# Finding the isotropic strain that gives Cu3SbS4 (I-42m) a target shortest interatomic distance

The task is to find the isotropic strain at which Cu3SbS4 (I-42m) has a shortest interatomic distance of 2.208 Å, within 0.003 Å. Calculations with PBEsol in the unnamed code provide the answer. You can run the calculation only at -3, -2.25, -1.5, -0.75 and 0 %.

At -1.5 %, the first calculation yields 2.226 Å.

So far the result is too high. We know that stretching the lattice lengthens the bonds. This tells us which side to search, and the next run uses -2.25 %, which gives 2.208 Å. That meets the target within the tolerance. The search ends here, after two runs.